# Which biaxial strain in the (0001) plane gives Mn3Co3S8 (R-3m) the wanted density

At which biaxial strain in the (0001) plane does the density of Mn3Co3S8 (R-3m) reach 4.558 g/cm³, within 0.010 g/cm³? We answer this with MACE-MPA-0 calculations in MACE. The calculations can be set up for the following settings and no others: -1.2, 0, +1.2 and +2.4 %.

A first run at 0 % returns 4.625 g/cm³. So far the result is too high. We know that stretching a crystal usually lowers its density. This points to +1.2 % as the next setting, which gives 4.552 g/cm³. The result lies within the tolerance, and the target of 4.558 g/cm³ is met after two runs.